# Finding the pressure that gives BiFeO3 (R3c) a chosen minimum direct gap

I tried to determine the pressure at which BiFeO3 (R3c) reaches a minimum direct gap of 0.596 eV, allowing a deviation of 0.020 eV. All runs were done with PBEsol in VASP. Runs were possible only at 0, 2.5, 5, 7.5 and 10 GPa, so I had to choose from these values.

I started at 0 GPa and got 0.839 eV. I began with the extreme setting, but the value it gave was too high. All remaining settings lay on one side of it. With 2.5 GPa I obtained 0.764 eV.

A straight line through the last two runs reaches the target at about 8.1 GPa. The nearest setting I could use was 7.5 GPa, and it gave 0.610 eV. The result is within the tolerance, which ended the search after three runs.

The runs I made, listed in the same order as I did them, are shown in this table.

```
pressure (GPa)  minimum direct gap (eV)
0                                 0.839
2.5                               0.764
7.5                               0.610
```